Search among crystals that contain zinc for a target formation energy

The aim is to find, among 15 crystals that contain zinc, one with a formation energy of −3.0115 eV/atom, within 0.0900 eV/atom. Candidates are calculated one by one with LDA in the unnamed code.

Earlier calculations give the mean nearest-neighbour distance of each candidate:

| candidate | structure | mean nearest-neighbour distance (Å) |
|---|---|---|
| ZnSnO2 | P4mm | 2.03 |
| Zn2Si | antifluorite | 2.49 |
| ZnAl7 | R-3m | 2.77 |
| Sr3ZnFe2O6 | P4/mmm | 2.07 |
| MgZnIn4O8 | F-43m | 2.04 |
| Zn3BeCd4Te8 | Pm | 2.60 |
| Zn5CdO6 | P3m1 | 1.95 |
| ZnNiCu2 | P4/mmm | 2.47 |
| ZnAl2O4 | spinel | 1.90 |
| Zn6WO8 | Fm-3m | 2.06 |
| Cs2ZnPbBr6 | Pmm2 | 2.81 |
| Zn6TeSe3S2 | P3m1 | 2.37 |
| Zn7CuC2 | P4/mmm | 2.15 |
| ZnSnSe2 | R3m | 2.52 |
| ZnCdTeSe | R3m | 2.55 |

In earlier results for crystals that contain zinc, the formation energy is mostly higher when the mean nearest-neighbour distance is larger. This is used to choose the next candidate.

For Zn6TeSe3S2, the first candidate, the formation energy comes out as −0.6589 eV/atom. The result exceeds the target. Next is a crystal with a smaller mean nearest-neighbour distance, ZnAl2O4 (1.90 Å), which gives −2.9903 eV/atom. It matches the target of −3.0115 eV/atom. Search complete after two runs.